### Finding a wanted maximum zone-centre phonon frequency without LO shift among crystals that contain titanium

Among 16 crystals that contain titanium, I look for one with a maximum zone-centre phonon frequency without LO shift of 738.0 cm⁻¹, allowing 20.0 cm⁻¹ either way. Each candidate is calculated separately with CHGNet 0.3.0 in the chgnet package. I start from the mean nearest-neighbour distance of each candidate, known from earlier calculations:

\begin{tabular}{lr}
\hline
candidate & mean nearest-neighbour distance (Å) \\
\hline
TiO2 (P6\_222) & 1.824 \\
TiAg (P4/nmm) & 2.847 \\
TiRh (CsCl type) & 2.693 \\
Li2TiMoO6 (P4/mmm) & 1.999 \\
TiWO5 (Amm2) & 1.910 \\
Hf2TiMoO8 (P2) & 2.001 \\
TiAu2MoO6 (P4/mmm) & 2.068 \\
TiNbV2O8 (Cmmm) & 1.988 \\
La2TiNiO6 (P4/mmm) & 2.090 \\
TiCrO4 (Pmn2\_1) & 1.891 \\
TiCl2 (fluorite) & 2.681 \\
Ti2MnSnO6 (R3) & 1.984 \\
TiZnO3 (Imma) & 1.958 \\
BaSrTi2O6 (Fm-3m) & 2.160 \\
Ba2HfTiO6 (P4/mmm) & 2.196 \\
TiWO5 (Pmma) & 1.904 \\
\hline
\end{tabular}

I choose the next candidate using a trend from earlier results: in crystals that contain titanium, a larger mean nearest-neighbour distance mostly comes with a lower maximum zone-centre phonon frequency without LO shift. I start with TiRh, whose maximum zone-centre phonon frequency without LO shift comes out as 115.6 cm⁻¹. Too low, so the next candidate should have a smaller mean nearest-neighbour distance. I pick TiO2, with 1.824 Å, which gives 908.0 cm⁻¹. The linear estimate from the last two results is a mean nearest-neighbour distance of about 2.010 Å. Among the remaining crystals, Hf2TiMoO8 with 2.001 Å is nearest, and its result is 698.5 cm⁻¹. A straight line through the last two results puts the target at a mean nearest-neighbour distance of about 1.968 Å. Of the crystals left, TiZnO3 comes nearest, with 1.958 Å, and it gives 737.0 cm⁻¹. With this crystal I have found the one with 738.0 cm⁻¹, after four runs in all.